Which of 13 crystals that contain gold has an elastic constant C12 of 184.5 GPa, within 4.0 GPa? The elastic constant C12 is calculated with PBEsol in the unnamed code, one candidate at a time.

Known values of formation energy from earlier calculations:

| candidate | structure | formation energy (eV/atom) |
|---|---|---|
| InAgAu2 | I-4m2 | -0.1449 |
| SrGa2Au3 | P6/mmm | -0.4848 |
| YAu | CsCl type | -0.8715 |
| In2AgAuO4 | P-6m2 | -1.0379 |
| CuAuPd2 | P3m1 | -0.0245 |
| Li4CuAuSb2 | R3m | -0.4875 |
| AuPd2Sn | Heusler | -0.4070 |
| AuPt | R-3m | 0.0300 |
| CuAu2Sn3 | P-3m1 | -0.1775 |
| InAgAu | half-Heusler | -0.0594 |
| CuAu7 | Fm-3m | 0.0033 |
| Cu2AgAu | I4/mmm | 0.0050 |
| GaAg2Au | P-6m2 | -0.0454 |

For crystals that contain gold, earlier results link a higher formation energy to a higher elastic constant C12 in most cases, which guides the choice of candidate. The search starts with CuAu7: 161.8 GPa. The value is too low, so AuPt is tried next for its higher formation energy of 0.0300 eV/atom. It gives 183.5 GPa. This is the crystal that was looked for, and the search ends.